A screen of crystals that contain magnesium for a chosen maximum zone-centre phonon frequency without LO shift

The target is a maximum zone-centre phonon frequency without LO shift of 397 cm⁻¹, within 20 cm⁻¹, and the candidates are 8 crystals that contain magnesium. Calculations with PBEsol in the unnamed code are run for one candidate after another. Previous calculations have determined the bulk modulus of each candidate. These values are collected in the table below.

```
candidate,structure,bulk modulus (GPa)
MgCuBi,half-Heusler,64.8
Mg3ZnGe2O8,R-3m,172.1
MgO,zinc blende,119.5
Mg6SeS5,P-62m,74.7
CaMgBiF,P4/nmm,45.6
Mg2SnSe3,Immm,60.4
MgZrAl2O6,P4/mmm,209.8
Mg2GaIn3O8,R-3m,146.5
```

Among crystals that contain magnesium, a higher bulk modulus has mostly gone with a higher maximum zone-centre phonon frequency without LO shift in earlier results. This trend guides the choice of candidates.

The first candidate is MgO, with a calculated maximum zone-centre phonon frequency without LO shift of 495 cm⁻¹.

The result is above the target. The search therefore moves to a crystal with a lower bulk modulus, Mg6SeS5 (74.7 GPa), which gives 404 cm⁻¹.

This value matches 397 cm⁻¹ within the tolerance, so this crystal is the one that was looked for.